# Transverse strain of Hf2TlC (P6_3/mmc) tuned by strain along [0001] under uniaxial stress

Aim of this series: the strain along [0001] under uniaxial stress giving Hf2TlC (P6_3/mmc) a transverse strain of -0.48 % within 0.06 %, found from runs with PBEsol in Quantum ESPRESSO. Only the settings -3, -1.5, +1.5 and +3 % were available for runs.

Started at -3 %. Result: 0.64 %. The value so far was too high. Since a crystal that is stretched in one direction usually shrinks across it, the next run used -1.5 %, on the side this pointed to, and gave 0.28 %. A straight line through the last two runs reached the target at about +1.7 %. The nearest available setting was +1.5 %, which gave -0.27 %. The last two results, joined by a straight line, put the target near +2.6 %. The next run was at +3 %, the closest available, and gave -0.52 %. That met the target within the tolerance. The search was closed after four runs.